This page records a search for the thickness of a film with (010) faces at which the mean nearest-neighbour distance of Al4As3P (Cm) comes to 2.3716 Å, with a tolerance of 0.0010 Å. All runs use MACE-MPA-0 in MACE 0.3.16. Any answer must be taken from the settings that can actually be run, which are 4, 6, 8 and 10 Å.

A first calculation at 6 Å yields 2.3895 Å. That is too high, and a single run does not show which way to go, so a second run is made at 10 Å. It gives 2.3956 Å.

The result moved away from the target, so 4 Å, in the opposite direction, is next. It yields 2.3718 Å. That is close enough to the target of 2.3716 Å, and the search stops after three runs.